Screening of films with (11-20) faces for ionisation energy

Calculations with PBE in Quantum ESPRESSO 7.5 are used to search 13 films with (11-20) faces for an ionisation energy of 4.6 eV, within 0.1 eV. One candidate is calculated at a time. Earlier calculations provide the band gap for each candidate. These values are given in the following table.

| candidate | crystal structure | film | band gap (eV) |
|---|---|---|---|
| BiSb(11-20) | R3m | 6.7 Å | 0.3 |
| Ca3Se2S(11-20) | P-6m2 | 10.2 Å | 2.2 |
| Ga2In3Sb4As(11-20) | R3m | 4.5 Å | 1.1 |
| Al2GaAsP2(11-20) | P3m1 | 5.9 Å | 0.5 |
| AlGaInAs3(11-20) | P3m1 | 6.2 Å | 0.5 |
| Ga2SbP(11-20) | P3m1 | 6.2 Å | 0.4 |
| ScGaIn2O6(11-20) | P-6m2 | 3.4 Å | 2.1 |
| Zn2TeSe(11-20) | R3m | 4.2 Å | 2.4 |
| InAuTe2(11-20) | R3m | 6.9 Å | 0.4 |
| In3AsPN(11-20) | P3m1 | 8.1 Å | 0.6 |
| Zn5Se4S(11-20) | R3m | 4.0 Å | 2.5 |
| CsSbF6(11-20) | R-3 | 8.2 Å | 5.2 |
| SiGe(11-20) | R-3m | 4.0 Å, H-capped | 2.1 |

For films with (11-20) faces, earlier results indicate that the ionisation energy is mostly higher where the band gap is larger. This trend is used to select the next candidate. The initial candidate is In3AsPN(11-20), which gives 5.1 eV. To lower the result, the next crystal has a smaller band gap: BiSb(11-20), at 0.3 eV. Its calculation gives 4.6 eV. The search is therefore complete, with this crystal as the result after two runs.